Si5Ge3Sn2 (Cm): the share of Ge replaced by C required for a given formation energy

For Si5Ge3Sn2 (Cm), the share of Ge replaced by C was sought at which the formation energy equals 0.23 eV/atom, within 0.02 eV/atom. The answer was obtained from PBEsol calculations in CP2K. Only 0, 33.3, 66.7 and 100 % are available as settings for these runs.

A value of 0.40 eV/atom was obtained from the first run, at 100 %. Since the first run already used an extreme setting and its value came out too high, the search could only continue in one direction. The next run was made at 33.3 %, which gave 0.22 eV/atom. This lies within the tolerance, and the search was stopped after two runs.